Screening crystals of space group I4mm that contain oxygen for a target volume per atom

The question was which of 10 crystals of space group I4mm that contain oxygen had a volume per atom of 20.07 Å³, within 0.20 Å³. The volume per atom was calculated for one candidate at a time with SevenNet-l3i5 in SevenNet. Below, the already known mean atomic mass is listed for every candidate.

| candidate | mean atomic mass (u) |
|---|---|
| NaLaTiO4 | 39.11 |
| Sr4Cu4Se2SOF4 | 55.42 |
| SnPbTeO2 | 97.10 |
| Sr3NbGaO7 | 44.79 |
| RbLaTiO4 | 48.03 |
| BaCaRuO4 | 48.92 |
| ZrSnPb2O6 | 72.03 |
| ZnSn2PbO4 | 71.75 |
| CaCuSnO4 | 40.90 |
| SrCuPbO4 | 60.34 |

In earlier results for crystals of space group I4mm that contain oxygen, those with a higher mean atomic mass tended to have a larger volume per atom. Candidates were chosen with this in mind.

The first candidate was Sr3NbGaO7, whose volume per atom came out as 14.17 Å³. Since the value fell short of the target, the next candidate was SnPbTeO2, with a higher mean atomic mass of 97.10 u. Its result was 19.96 Å³. This was the crystal sought, and the search ended after two runs.